Selecting from crystals that contain tellurium by formation energy

The search covers 15 crystals that contain tellurium and seeks a formation energy of −2.136 eV/atom, within 0.080 eV/atom, using r2SCAN in the unnamed plane-wave code for one candidate after another.

The following table gives the volume per atom of each candidate from earlier calculations.

| candidate | structure | volume per atom (Å³) |
|---|---|---|
| Bi4TeSO4 | Cmmm | 19.15 |
| Zn2Cd3Te5 | R3m | 32.52 |
| Th2SiGeTe2 | P4/nmm | 27.20 |
| SrMnTeO6 | P312 | 13.45 |
| Tl2CuAgTe4 | I-4 | 33.34 |
| Mg2CdWTe6 | Imm2 | 38.36 |
| MgZn4Te5 | R3m | 29.56 |
| Zn4TeSe2S | P3m1 | 23.34 |
| BaLaAgTeO6 | F-43m | 14.61 |
| Sr2NiTeO6 | I4/m | 12.37 |
| Ni3Sn2Te2 | R-3m | 19.33 |
| Sc2Ge2Te4Se | Cm | 28.46 |
| Ge4TeSe2S5 | Cm | 21.68 |
| BaLiBiTeO6 | F-43m | 12.67 |
| Th4As3PTe4 | I-42m | 27.42 |

Earlier results for crystals that contain tellurium show that those with a larger volume per atom mostly have a higher formation energy. This guides the choice of candidates.

A calculation for BaLaAgTeO6, the first candidate, gives a formation energy of −2.009 eV/atom. The result exceeds the target. The search moves to a smaller volume per atom and takes SrMnTeO6 (13.45 Å³), which gives −2.052 eV/atom. Since the value lies above the target, the search picks Sr2NiTeO6, whose volume per atom of 12.37 Å³ is smaller. It gives −2.134 eV/atom. This matches the target of −2.136 eV/atom, and the search ends after three runs.